## Finding a target substitution energy within gold-doped crystals

Among 11 gold-doped crystals, I search for a substitution energy of 1.71 eV within 0.20 eV, using PBEsol in the unnamed plane-wave code for one candidate after another.

For each candidate, the distance to the site's neighbours is available from earlier calculations:

| candidate | crystal structure | defect | mean distance to neighbours (Å) |
|---|---|---|---|
| LiZn3CdPt3 | P-4m2 | Au-doped, cell of 32 atoms | 2.7560 |
| AlPd | CsCl type | Au-doped, cell of 32 atoms | 2.6801 |
| PdSe2 | Pa-3 | Au-doped, cell of 24 atoms | 2.6802 |
| InGaZnO4 | R3m | Au-doped, cell of 28 atoms | 2.2140 |
| PdPtSi2 | P2_1/m | Au-doped, −3% biaxial strain in the (010) plane, cell of 32 atoms | 2.6683 |
| Ta2Si | I4/mcm | Au-doped, cell of 24 atoms | 2.6662 |
| HfSiO4 | I4_1/amd | Au-doped, cell of 48 atoms | 2.2755 |
| Al3NiCuPt | R3m | Au-doped, cell of 24 atoms | 2.7774 |
| ZnCd3Te2S2 | Cmm2 | Au-doped, cell of 32 atoms | 2.5932 |
| VIr3 | I4/mmm | Au-doped, cell of 32 atoms | 2.7449 |
| OsMo3 | Pm-3n | Au-doped, cell of 32 atoms | 2.8102 |

For gold-doped crystals, a larger distance to the site's neighbours has mostly gone with a lower substitution energy in earlier results, and this guided my choice.

For Au-doped LiZn3CdPt3, the first candidate, I get 1.20 eV. The last result falls short, so I turn to Au-doped PdSe2, whose distance to the site's neighbours of 2.6802 Å is smaller. This gives 1.07 eV. Contrary to the rule of thumb, Au-doped PdSe2 took the value further from the target. The distance to the site's neighbours clearly does not decide everything, and I go on. To bring the value up, I pick Au-doped Ta2Si, with a smaller distance to the site's neighbours (2.6662 Å), and get 2.00 eV. Since the value is above the target, I choose Au-doped AlPd, whose distance to the site's neighbours is larger at 2.6801 Å. Its result is 1.04 eV. The result is too low. I move to a smaller distance to the site's neighbours and try Au-doped PdPtSi2 (2.6683 Å), which gives 1.69 eV. So this crystal is the one I was looking for, found after five runs.